For InSb (I-4m2), the biaxial strain in the (001) plane is sought at which the density equals 7.34 g/cm³ to within 0.01 g/cm³. The calculations use PBEsol in VASP 6.6.1. Calculations are possible at -0.8, 0, +0.8 and +1.6 % and at no other settings.

A first run is made at +1.6 %. It gives 7.15 g/cm³. The value obtained is too low. Physically, stretching a crystal usually lowers its density. The search accordingly proceeds to +0.8 %, with a result of 7.24 g/cm³. Drawing a straight line through the last two results places the target at about −0.09 %. The run is made at 0 %, the nearest setting, and gives 7.34 g/cm³. This value meets the tolerance, and no further runs are needed.